Which of 12 crystals of two elements has a density of 2.3 g/cm³, within 0.4 g/cm³? To answer this, candidates are calculated one after another with r2SCAN in the unnamed code. For every candidate, the mean atomic mass is known beforehand, as shown below.

```
candidate    structure  mean atomic mass (u)
Ag2Cl        CdI2 type                 83.73
Fe3Ni2            C2/m                 56.98
Ta3Al5          P4/mmm                 84.72
Si3Sn5           P-43m                 84.73
AgBr       zinc blende                 93.89
CaSi              Cmcm                 34.08
W3Mo2             Fmmm                148.68
WO2           P4_2/mnm                 71.95
LiHf2           I4/mmm                121.31
GeSn              P3m1                 95.67
Y2O3              Pnma                 45.16
Ir5Ru             C2/m                177.03
```

Among crystals of two elements, a higher mean atomic mass has mostly come with a higher density in earlier results. The search used this to decide which candidate to try. The first candidate is WO2, and its density comes out as 10.9 g/cm³. This is too high, so a crystal with a lower mean atomic mass is next: CaSi, whose mean atomic mass is 34.08 u. It gives 2.4 g/cm³. This crystal meets the target within the tolerance, which ended the search after two runs.